### Adjusting pressure to set the mean nearest-neighbour distance of WMoO6 (P4/mmm)

The aim was a mean nearest-neighbour distance of 1.901 Å for WMoO6 (P4/mmm), with a tolerance of 0.002 Å, reached by varying the pressure. All runs were done in SIESTA 5.4.2 at the PBE level. Runs were available for 0, 5, 10 and 15 GPa, and only for these.

The run at 0 GPa came first and yielded 1.916 Å. The value so far was too high. Because pressure usually brings the atoms closer together, the next run used 5 GPa, which gave 1.902 Å. With 1.902 Å at 5 GPa, the target of 1.901 Å was met. In total, two runs were made.